The target is a lattice parameter a of 3.1123 Å with a tolerance of 0.0400 Å, among 11 crystals of the NiAs type. Calculations use LDA in GPAW 26.7.0, one candidate at a time. The candidates and their known mean atomic masses:

| candidate | mean atomic mass (u) |
|---|---|
| PdSe | 92.7 |
| PtSn | 156.9 |
| FeSb | 88.8 |
| PbS | 119.6 |
| ZrAs | 83.1 |
| TiSb | 84.8 |
| ZrN | 52.6 |
| BS | 21.4 |
| TaN | 97.5 |
| TiGe | 60.2 |
| CoB | 34.9 |

Earlier calculations on crystals of the NiAs type show mean atomic masses and lattice parameters a rising mostly together: a higher mean atomic mass tends to come with a larger lattice parameter a. The search relies on this. The first calculation, for FeSb, gives a lattice parameter a of 3.8854 Å. The value is too high. Moving to a lower mean atomic mass, we take BS, whose mean atomic mass is 21.4 u, and obtain 2.9811 Å. A straight line through the two latest results reaches the target at a mean atomic mass near 31.2 u. CoB has the closest mean atomic mass of the remaining crystals, 34.9 u, and yields 3.1047 Å. That matches the target of 3.1123 Å, and the search among the crystals stops here.